**Locating the biaxial strain in the (001) plane at which WMo (Cmm2) attains a given volume per atom**

The biaxial strain in the (001) plane at which the volume per atom of WMo (Cmm2) attains 16.278 Å³, within 0.040 Å³, was located by means of r2SCAN calculations in VASP. Runs are available at 0, +1, +2 and +3 % and at no other settings.

The search started at 0 %, where the value obtained was 15.840 Å³.

It is known that stretching a crystal usually gives it more volume. With the current value too low, the search moved to +1 %, where the result was 16.017 Å³.

As the shift was in the right sense but too small, the search continued to +2 %, where the value was 16.199 Å³.

Since the step did not go far enough, the next point was taken beyond it, at +3 %, giving 16.382 Å³.

Although the target of 16.278 Å³ is bracketed by the results for +2 % and +3 %, two neighbouring settings, neither lies within the tolerance, so the search stops without a match. The closest result is 16.199 Å³, obtained with +2 %. Interpolating linearly, the target would be reached at roughly +2.4 %.